Selecting a crystal by minimum direct gap among crystals that contain fluorine

Question: which of the 11 crystals that contain fluorine has a minimum direct gap of 0.991 eV, within 0.200 eV? The minimum direct gap is calculated with LDA in Quantum ESPRESSO, one candidate at a time. All structures were first relaxed with PBEsol.

Each candidate, with its mean atomic mass, which is already known:

| candidate | structure | mean atomic mass (u) |
|---|---|---|
| CsReN2F2 | C2/c | 64.2 |
| Rb2SiF6 | Fm-3m | 34.8 |
| BeF2 | P6_222 | 15.7 |
| LiAg3H4F8 | R-3m | 30.4 |
| Al4N3F3 | C2 | 20.7 |
| K2NaAlF6 | Fm-3m | 24.2 |
| CaClF | P4/nmm | 31.5 |
| K2NaInF6 | Fm-3m | 33.0 |
| K2PdF4 | P4/mmm | 37.2 |
| LaSF | P4/nmm | 63.3 |
| YOF | R-3m | 41.3 |

The choice is guided by earlier results for crystals that contain fluorine, in which those with a higher mean atomic mass mostly have a smaller minimum direct gap.

First, LiAg3H4F8. Result: 1.608 eV. Since the last result is too high, the next candidate has a higher mean atomic mass: Rb2SiF6, at 34.8 u, giving 7.029 eV. Result for Rb2SiF6: further from the target, against expectation from mean atomic mass. The search continues nonetheless. Since the last result is too high, the next candidate has a higher mean atomic mass: CsReN2F2, at 64.2 u, giving 1.086 eV. This crystal is the one sought, and the search ends.